Target: a mean nearest-neighbour distance of 2.051 Å for Cr3GaN (Pm-3m), within 0.001 Å. The setting to vary is the biaxial strain in the (001) plane. All runs use PBEsol in VASP 6.6.1. Settings are fixed in advance. They are -1, 0, +1 and +2 %, and runs are possible at these only.

The opening run uses 0 %. It yields 2.045 Å.

The value so far is too low. It is known that stretching a crystal usually moves its atoms apart. The next setting is therefore +1 %. It gives 2.050 Å. The result meets the target of 2.051 Å within the tolerance. The search stops after two runs.